This entry seeks a crystal with a Debye temperature of 276 K, within 7 K, among 11 crystals that contain arsenic. Each candidate is calculated in turn with PET-OMat-S, using UPET. The volume per atom of each candidate is known from earlier calculations and is listed below.

```
candidate,volume per atom (Å³)
AlIn5As3P3 (P3m1),26.973
Ga3InSbAs3 (Pmm2),26.676
AlFeAs2O6 (R3m),12.544
NiCuSbAs (P3m1),17.098
B8Bi3SbAs4 (I-4m2),17.005
In4As2PN (P1),24.913
HfAs (rock salt),19.897
Cr2AsP (P-6m2),15.018
FeMoAs2 (Pmn2_1),15.513
Mn3Co3AsP2 (P-6),11.844
Ga6Sb3As2P (P3m1),26.348
```

Earlier results for crystals that contain arsenic show that those with a larger volume per atom mostly have a lower Debye temperature. This guides the choice of candidate.

Mn3Co3AsP2 is taken first. Its Debye temperature is 480 K. The result exceeds the target. The next candidate is therefore Ga6Sb3As2P, whose volume per atom is larger at 26.348 Å³, and it yields 277 K. The result falls within the tolerance of the target, so this is the crystal being sought.